Finding the biaxial strain in the (010) plane that gives ZrTi3O8 (P2/m) the mean nearest-neighbour distance I want

Which biaxial strain in the (010) plane brings the mean nearest-neighbour distance of ZrTi3O8 (P2/m) to 1.951 Å, within 0.002 Å, can be answered with PBEsol calculations in the unnamed plane-wave code, and that is what was done here. The calculations can only be done at -3, -2, -1 and 0 %, not at values in between.

The search begins at 0 %, which gives 1.968 Å.

At this point the result is too high. We know that stretching a crystal usually moves its atoms apart, so the search moves to -2 %, and that run gives 1.936 Å.

Following a linear estimate based on the last two runs, the target lies near -1.1 %. The nearest available choice, -1 %, gives 1.952 Å.

That is within the tolerance of the target, so the search stops here.